The question is which biaxial strain in the (0001) plane gives Ti6SeS5 (P-6m2) a density of states near the Fermi level of 0.535 states/eV per atom, allowing 0.007 states/eV per atom. It is settled by PW91 calculations in SIESTA. Relaxed structures served as input, obtained beforehand with PBEsol. Calculations are available only at the following settings: -1.5, -0.75, 0, +0.75 and +1.5 %.

Starting at 0 % yields 0.569 states/eV per atom.

Too high, and with only one point the trend is unknown. A run at -0.75 % gives 0.535 states/eV per atom. The search is complete after two runs, since the result lies within the tolerance.